At which biaxial strain in the (001) plane does the density of Ba2TiSnO6 (P4/mmm) reach 6.36 g/cm³, within 0.01 g/cm³? We answer this with calculations using PET-OMat-S in UPET. For this question, the runs are limited to -1, -0.5, 0, +0.5 and +1 %. Other settings cannot be computed here.

We start at 0 % and get 6.41 g/cm³. The current result is too high. We can use what we know, namely that stretching a crystal usually lowers its density, to pick +1 % as the next setting. It gives 6.33 g/cm³. The linear estimate from the last two runs is about +0.62 %. The closest setting we can use is +0.5 %, which gives 6.37 g/cm³. That is close enough to the target of 6.36 g/cm³, so the search stops here after three runs.

For an overview, the following table collects all the runs in the order they were carried out.

| strain (%) | density (g/cm³) |
|---|---|
| 0 | 6.41 |
| 1 | 6.33 |
| 0.5 | 6.37 |